**Search among crystals that contain germanium for a wanted density**

The question was which of 10 crystals that contain germanium would give a density of 9.0 g/cm³, with a tolerance of 0.2 g/cm³. Candidates were calculated one after the other with LDA in GPAW. The table below gives the mean atomic mass of every candidate, which was known beforehand.

```
candidate	mean atomic mass (u)
Si3GeSn2 (Imm2)	66
SrLaGe4 (P6/mmm)	86
GePb (R-3m)	140
AlMo6Ge (Pm-3)	84
CoNi3Ge8 (P4/mmm)	68
Ti3Nb3SiGe2 (P-62m)	66
LaRhGe3 (I4mm)	92
Ge7C (P-43m)	65
CaGeH4 (P-6m2)	19
GePb2C (Pmn2_1)	125
```

For crystals that contain germanium, earlier results had shown that the mean atomic mass and the density mostly rose together, with a higher mean atomic mass giving a higher density. We relied on this when choosing.

1. First, LaRhGe3 was calculated, giving a density of 8.0 g/cm³.
2. With the result too low, we chose GePb2C, whose mean atomic mass of 125 u was higher. Its calculation gave 8.9 g/cm³.

This crystal met the requirement, and no further candidates were checked.